Sought: the strain along [100] under uniaxial stress that brings the band gap of BaH2 (Pnma) to 2.83 eV, within 0.01 eV. Each run uses optB88-vdW in SIESTA. The available settings are -2.4, -1.2, 0, +1.2 and +2.4 %. No other setting can be run.

The search begins at 0 %, with a result of 2.99 eV. That is too high, and one run does not show which way to go, so a second run follows at +1.2 %. It gives 3.04 eV.

Wrong direction. Going to the other side, at -1.2 %, the result is 2.92 eV. Drawing a straight line through the last two results puts the target near -3.0 %. The run at -2.4 %, the nearest setting, gives 2.83 eV. This is within the tolerance. The search is complete after four runs.